The search concerned 11 crystals that contain iron. A heat capacity at 300 K of 20.31 J/(K·mol of atoms), with a tolerance of 0.10 J/(K·mol of atoms), was to be found, and the candidates were calculated one at a time at the PBEsol level with VASP 6.6.1. Values of mean nearest-neighbour distance from earlier calculations are collected below for all candidates.

```
candidate             mean nearest-neighbour distance (Å)
SrFe2P2 (I4/mmm)                                   2.3739
CaFe2As2 (I4/mmm)                                  2.4480
FeTe2 (Pnnm)                                       2.5153
VGaFe2 (Heusler)                                   2.4442
VFeSb (half-Heusler)                               2.4778
VInFe2 (Heusler)                                   2.5489
FeSi (P2_13)                                       2.2607
FeS2 (Pnnm)                                        2.1947
FeS2 (Pa-3)                                        2.1915
FeSe2 (Pnnm)                                       2.3300
NbVFe2Sb2 (P-4m2)                                  2.5112
```

Among crystals that contain iron, a larger mean nearest-neighbour distance has mostly been found together with a higher heat capacity at 300 K in earlier results. The choice of the next candidate is guided by this.

For CaFe2As2, calculated first, the result was 23.47 J/(K·mol of atoms). The value exceeds the target. Accordingly, FeS2 (Pa-3), whose mean nearest-neighbour distance is smaller at 2.1915 Å, was calculated next and yielded 20.26 J/(K·mol of atoms). This crystal is therefore the one that was sought, and the search is ended.